Among 11 point defects in crystals that contain oxygen, one is sought whose change in volume per atom lies within 0.2 % of 1.0 %. The change in volume per atom is obtained candidate by candidate from PBEsol calculations in the unnamed plane-wave code. The following table gives, for each candidate, the distance to the site's neighbours as found in earlier calculations.

| candidate | crystal structure | defect | mean distance to neighbours (Å) |
|---|---|---|---|
| Sr2NbAlO6 | Fm-3m | Pb-doped, cell of 40 atoms | 2.178 |
| Sr6HfO8 | Fm-3m | 12.5% Br | 3.115 |
| WO3 | P6/mmm | 16.7% Ti | 1.934 |
| CdSnO3 | R-3 | Bi-doped, cell of 40 atoms | 2.213 |
| YAlO3 | Pnma | Cd-doped, cell of 40 atoms | 2.138 |
| HfWO5 | Pm | N-doped, cell of 28 atoms | 1.777 |
| SiO2 | I-42d | Se-doped, cell of 24 atoms | 2.239 |
| ZnGa2O4 | spinel | Ni-doped, cell of 28 atoms | 1.955 |
| SrTiO3 | I4/mcm | Ag-doped, cell of 40 atoms | 2.033 |
| BaFeO3 | P6_3/mmc | Mn-doped, cell of 30 atoms | 1.906 |
| La2Ti2O7 | Fd-3m | V-doped, cell of 44 atoms | 1.958 |

Among point defects in crystals that contain oxygen, a larger distance to the site's neighbours has mostly gone with a larger change in volume per atom in earlier results, and the choice is guided by this.

Se-doped SiO2 is taken first. Its change in volume per atom is 3.4 %.

The result exceeds the target. The next candidate is therefore Cd-doped YAlO3, whose distance to the site's neighbours is smaller at 2.138 Å, and it yields 4.0 %.

The value for Cd-doped YAlO3 departs from the target rather than approaching it, so the distance to the site's neighbours is only a partial guide. With the result above the target, Ni-doped ZnGa2O4 follows, having a distance to the site's neighbours of 1.955 Å, which is smaller. Its result is -0.2 %.

The straight line through the two most recent results meets the target at a distance to the site's neighbours of about 2.007 Å. Nearest of the rest is Ag-doped SrTiO3, at 2.033 Å, with a result of 1.1 %.

This crystal meets the target within the tolerance and is the one sought, found after four runs.